The aim here is to find the share of Cl replaced by Br at which MgCl2 (single layer) has a lattice parameter a of 3.76 Å to within 0.01 Å. We address this with r2SCAN in VASP. Runs are available at 0, 25, 75 and 100 % and at no other settings.

A first run at 25 % returns 3.65 Å. The value lies below the target. With only one point we cannot tell the direction, so we tried 100 % next and obtained 3.84 Å. Following a straight line through the two most recent runs, we expect the target around 68 %. At 75 %, the nearest available setting, we obtain 3.76 Å. This is close enough to 3.76 Å to satisfy the tolerance, and the search stops at this point.